Matching a target Young's modulus within crystals that contain cobalt

Among 12 crystals that contain cobalt, I want one whose Young's modulus is 184.4 GPa, within 7.0 GPa. I run PET-OMat-S in UPET, one candidate after another. Earlier calculations give the volume per atom of each candidate:

```
candidate    structure  volume per atom (Å³)
FeCo2Ni3          C2/m                10.956
Co4RuSi10         C2/m                13.204
TiVCo2Si2       Pmc2_1                12.522
CaMgCo4S8        F-43m                17.655
Li6CoSb2         P-62m                17.946
CoRuSiGe          P2_1                12.921
CoNi3Pt4Si8         Pm                13.673
Al3CoNiCu         P4mm                12.284
Co2Ag2SiGe3         Pm                15.591
CoNiB2          Pmn2_1                 7.885
Li2FeCoO4         C2/m                 8.795
Fe2CoNi2Pd3       Amm2                12.921
```

For crystals that contain cobalt, I know from earlier results that the Young's modulus is mostly lower when the volume per atom is larger. I pick candidates accordingly.

1. I start with TiVCo2Si2. Its Young's modulus comes out at 248.2 GPa.
2. The result is above the target, so the next pick has a larger volume per atom. That is Co2Ag2SiGe3, with 15.591 Å³, and it gives 90.5 GPa.
3. Linear estimate: the target lies near a volume per atom of 13.764 Å³. The closest remaining candidate is CoNi3Pt4Si8 (13.673 Å³), which gives 185.4 GPa.

This is the crystal I was looking for.